Finding the right biaxial strain in the (0001) plane for a target volume per atom in Ca2AuBrO2 (R-3m)

Using SevenNet-0 in SevenNet 0.13.0, I looked for the biaxial strain in the (0001) plane at which the volume per atom of Ca2AuBrO2 (R-3m) equals 19.8 Å³ to within 0.1 Å³. The settings available to me were limited to -4.5, -3, -1.5 and 0 %.

The first calculation, at 0 %, comes out at 20.7 Å³. So far the value was too high. It is well established that stretching a crystal usually gives it more volume, so the next setting to try was -1.5 %, and it gave 20.3 Å³. The linear estimate from the last two runs is about -3.4 %. The nearest setting I can use is -3 %, which gives 19.8 Å³. That is close enough to the target of 19.8 Å³, so the search ends after three runs.